Which of the crystals of space group R-3m that contain nitrogen has the wanted density of states near the Fermi level?

Our aim was to find a candidate among 15 crystals of space group R-3m that contain nitrogen with a density of states near the Fermi level within 0.010 states/eV per atom of 0.402 states/eV per atom. The calculations were done one crystal at a time in Quantum ESPRESSO with LDA.

For each candidate, the mean nearest-neighbour distance is known from previous calculations:

```
candidate  mean nearest-neighbour distance (Å)
Zr2Ti3N5                                  2.14
Ti3NbN4                                   2.10
ZrHfN2                                    2.23
Hf2CN                                     2.25
Zr2Nb3N5                                  2.20
Ti3V2CN4                                  2.06
ZrTi4N5                                   2.11
Al5P2N3                                   2.16
Mo2N                                      2.12
Nb2CN                                     2.19
AlSbN2                                    2.17
Sc5P2N3                                   2.30
Hf3V2CN4                                  2.15
Ti2CN                                     2.11
ZrVN2                                     2.12
```

Previous results for crystals of space group R-3m that contain nitrogen suggest that the mean nearest-neighbour distance and the density of states near the Fermi level tend to move in opposite directions: a larger mean nearest-neighbour distance mostly means a lower density of states near the Fermi level. We let this guide our choice.

For Ti3NbN4, our first candidate, we get a density of states near the Fermi level of 0.422 states/eV per atom.

The value is above the target, so we picked ZrTi4N5, which has a larger mean nearest-neighbour distance (2.11 Å). Its result is 0.393 states/eV per atom.

So this is the crystal we were looking for.